## Finding the strain along the line at right angles to a shortest lattice vector under uniaxial stress that gives MoSe2 (single layer) the wanted electron affinity

This entry searches for the strain along the line at right angles to a shortest lattice vector under uniaxial stress at which the electron affinity of MoSe2 (single layer) is 3.86 eV, allowing 0.01 eV. PBE calculations in ABINIT 10.8.3 supply the values. Runs are possible only at the following settings: -1.2, 0, +1.2 and +2.4 %.

First run: at +1.2 %, the value is 3.93 eV. The result lies above the target, and the direction is not yet known. A run at -1.2 % gives 3.79 eV. From the last two runs, a linear estimate gives 0.0 %. The closest setting available is 0 %, and it gives 3.86 eV. The target of 3.86 eV is now met within the tolerance, so the search ends after three runs.